Using PBEsol in VASP 6.6.1, we searched for the strain along [100] under uniaxial stress that brings the density of Al2NiRu (Cmmm) to 7.045 g/cm³, with a tolerance of 0.005 g/cm³. The set of settings we were able to run comprises 0, +1, +2 and +3 % and nothing else.

We began at 0 % and obtained 7.109 g/cm³. The value obtained so far was too high, and since stretching a crystal usually lowers its density, the search moved to +2 %, which gave 7.044 g/cm³. Since this is within the tolerance, the search was complete.